Target lattice parameter a of InTlSe2 (I4/mcm) and the corresponding pressure

Calculations with PET-OMAD-S in UPET were used to find the pressure at which InTlSe2 (I4/mcm) attains a lattice parameter a of 7.972 Å, within 0.020 Å. Runs are restricted to the settings 0, 1.5, 3, 4.5 and 6 GPa.

The search was begun at 1.5 GPa, where 7.835 Å was obtained. Because pressure usually shortens the lattice parameters, a value that is too low indicates on which side the next setting should lie. Accordingly, 0 GPa was tried, with a result of 7.981 Å.

The target of 7.972 Å was thus met within the tolerance, and no further runs were made. Exactly 7.972 Å would be obtained at about 0.09 GPa, according to interpolation between the runs.